**Search of crystals that contain aluminium for a given transverse speed of sound**

This search looks for a crystal among 13 crystals that contain aluminium whose transverse speed of sound comes to 3.0 km/s, to within 0.1 km/s. Each is calculated in turn with PET-MAD-S 1.6 in UPET 0.3.1.

For each candidate, mean nearest-neighbour distance is already known from earlier calculations:

```
candidate,structure,mean nearest-neighbour distance (Å)
AlGaCu2Te4,I-4,2.595
YSc4AlN6,C2/m,2.195
Nb6AlAs,Pm-3,2.655
Al7GaP8,Pm,2.368
Al5As4P,R3m,2.432
Ta2AlC,R-3m,2.347
Al2Cu,antifluorite,2.495
NbAl2,P6/mmm,2.650
Al2CuIr,P4/mmm,2.580
Al5Ga3Sb4As4,Pm,2.526
TiAl2Cu,P3m1,2.652
AlGaInSb3,Cm,2.687
Al3Cu4Ag3,P3m1,2.627
```

Guide for the selection: in earlier results for crystals that contain aluminium, mean nearest-neighbour distances and transverse speeds of sound mostly move in opposite directions.

First candidate: Al3Cu4Ag3. Transverse speed of sound: 2.4 km/s. Result too low. Next candidate Al2Cu, mean nearest-neighbour distance 2.495 Å, smaller than before. Result 4.0 km/s. Linear estimate: mean nearest-neighbour distance near 2.577 Å. Al2CuIr, at 2.580 Å, is nearest among those left and gives 2.9 km/s. This crystal meets the target within tolerance. The search stops here.